**Matching a required maximum zone-centre phonon frequency without LO shift among crystals that contain sulfur**

The search is for a crystal among 12 crystals that contain sulfur whose maximum zone-centre phonon frequency without LO shift is 282.7 cm⁻¹, within 8.0 cm⁻¹. Candidates are calculated one at a time with PET-OMat-S+D3(BJ) in UPET 0.3.1.

The search can draw on the mean atomic mass of each candidate, already known and given in the table below.

| candidate | structure | mean atomic mass (u) |
|---|---|---|
| Sb4Te3S3 | C2/m | 96.6 |
| ZnSnS3 | P3m1 | 56.1 |
| Ga4Te2SeS | P3m1 | 80.6 |
| SbSeS | C2/m | 77.6 |
| Bi2SeS2 | P-3m1 | 112.2 |
| ScAgTeS | I2_12_12_1 | 78.1 |
| K4PbCS | R3m | 58.2 |
| TiSn2Se5S | P3m1 | 79.1 |
| GaAgTeS | I2_12_12_1 | 84.3 |
| Sn2Se3S | Cm | 84.4 |
| ZnCd6S7 | I-4m2 | 68.9 |
| ZrSn4S10 | P-3m1 | 59.1 |

Earlier results for crystals that contain sulfur show that those with a higher mean atomic mass mostly have a lower maximum zone-centre phonon frequency without LO shift. This relation guides the choice among the candidates.

1. For Ga4Te2SeS, the first candidate, the calculated maximum zone-centre phonon frequency without LO shift is 296.6 cm⁻¹.
2. The result is too high. The next candidate therefore has a higher mean atomic mass: Sn2Se3S, at 84.4 u, which gives 286.3 cm⁻¹.

The result agrees with 282.7 cm⁻¹ within the tolerance, which identifies this crystal as the one sought.